# Minimum direct gap of crystals of two elements: selection of a candidate

Which of 9 crystals of two elements has a minimum direct gap of 8.7 eV, within 0.2 eV? Candidates are calculated one at a time with HSE06@PBE in GPAW. All structures used here had previously been relaxed with PBE.

The mean atomic mass of each candidate is already known and is listed below.

| candidate | mean atomic mass (u) |
|---|---|
| HgF2 (fluorite) | 79.5 |
| SiGe3 (P6_3mc) | 61.5 |
| KI (NiAs type) | 83.0 |
| Li2Se (antifluorite) | 31.0 |
| CO2 (P3_221) | 14.7 |
| SrC2 (I4/mmm) | 37.2 |
| Al2S3 (P6_1) | 30.0 |
| SnO2 (P3_121) | 50.2 |
| SiO2 (C222_1) | 20.0 |

Among crystals of two elements, a higher mean atomic mass has mostly gone together with a smaller minimum direct gap in earlier results, and the choice was made accordingly.

The first candidate is SiO2, with a minimum direct gap of 7.4 eV. Because the result is too low, CO2 is calculated next, as its mean atomic mass of 14.7 u is lower. It gives 8.7 eV. This crystal is therefore the one that was looked for.